The question here is at which biaxial strain in the (110) plane the density of Ta5Si3 (I4/mcm) reaches 12.90 g/cm³, to within 0.02 g/cm³. We answer it with PET-MAD-S 1.6 calculations in UPET 0.3.1. Runs were not possible at arbitrary settings. We could use -1, -0.5, 0, +0.5 and +1 % and no others.

Our first calculation is at 0 %. The result is 13.04 g/cm³. The result so far is too high. Since stretching a crystal usually lowers its density, the next setting should lie on the side that corrects this, so we ran +1 %, which gave 12.85 g/cm³. With the target between the values found at 0 % and +1 %, +0.5 % is a sensible next choice, as it lies between them. It yields 12.94 g/cm³. No available setting gives a result within the tolerance. The neighbouring settings +0.5 % and +1 % bracket the target of 12.90 g/cm³, yet both miss it. Of the two, +0.5 % comes closest, at 12.94 g/cm³. Interpolating linearly between them, we would expect the target near +0.72 %.